**Searching over the biaxial strain in the (001) plane for a wanted strain normal to the plane of GaAlN2 (P-4m2)**

Here we search for the biaxial strain in the (001) plane that gives GaAlN2 (P-4m2) a strain normal to the plane of 0.938 %, to within 0.200 %. The calculations are done with vdW-DF, using SIESTA. To answer this, we work with a short list of settings: -2, -1, +1 and +2 %. No other settings can be used for the runs.

To start, we run the calculation at +1 %. It gives -1.000 %. Let us use what we know from physics. The current value is too low, and a crystal that is stretched in a plane usually gets thinner across it. That points us toward -1 %, and the calculation gives 0.980 %. This is close enough to the target of 0.938 %, so the search ends after two runs.